# Selecting by maximum zone-centre phonon frequency without LO shift from a set of crystals of three elements

Calculations with PBEsol in VASP 6.6.1, one candidate at a time, are used to find which of 10 crystals of three elements has a maximum zone-centre phonon frequency without LO shift of 354.8 cm⁻¹, within 30.0 cm⁻¹.

Before the search, we gather the volume per atom of each candidate from earlier calculations into a table.

\begin{tabular}{lrr}
\hline
candidate & structure & volume per atom (Å³) \\
\hline
AlGa2As3 & I-4m2 & 22.79 \\
Ta2WMo & Immm & 16.44 \\
TaInNi2 & Heusler & 14.18 \\
ScIn2N3 & P-3m1 & 12.11 \\
V4C3N & Pm-3m & 8.66 \\
TaAlO4 & C2/m & 11.80 \\
Mg2SiSe4 & spinel & 21.97 \\
CaNi2P2 & I4/mmm & 13.83 \\
GaBO3 & R-3c & 8.62 \\
AuBiS2 & R-3m & 20.83 \\
\hline
\end{tabular}

Among crystals of three elements, a larger volume per atom mostly goes with a lower maximum zone-centre phonon frequency without LO shift, according to earlier results. This helps us choose the next candidate.

For the first candidate, AuBiS2, we obtain a maximum zone-centre phonon frequency without LO shift of 251.5 cm⁻¹.

We are below the target, so we move to Ta2WMo, with a smaller volume per atom of 16.44 Å³. Its result is 231.4 cm⁻¹.

For Ta2WMo the result moved the wrong way. The volume per atom is a useful guide but not a complete one, so we continue. Since the value is too low, we look for a smaller volume per atom. TaInNi2, at 14.18 Å³, gives 198.2 cm⁻¹.

Contrary to the rule of thumb, TaInNi2 takes us further from the target. Other factors besides the volume per atom must play a role, and we carry on. Since the value is too low, we look for a smaller volume per atom. TaAlO4, at 11.80 Å³, gives 943.1 cm⁻¹.

The linear estimate from the last two results is a volume per atom of about 13.68 Å³. We take CaNi2P2, whose volume per atom of 13.83 Å³ is nearest, and obtain 379.9 cm⁻¹.

This crystal meets the requirement, and we stop here after five runs.